The target here is a volume per atom of 13.11 Å³ for Co3Ge2S2 (R-3m), accepted within 0.01 Å³. Runs at different values of the strain along [0001] under uniaxial stress are calculated with PBEsol in GPAW 26.7.0 until one meets it. The set of settings for which runs can be carried out is fixed to -2.4, -1.2, 0 and +2.4 %.

The first run, at 0 %, gives 13.23 Å³.

The next setting follows from the fact that stretching a crystal usually gives it more volume. Since the value so far is too high, the run is made at -2.4 %, and the result is 13.11 Å³. With this result inside the tolerance, the workflow stops, having used two runs in total.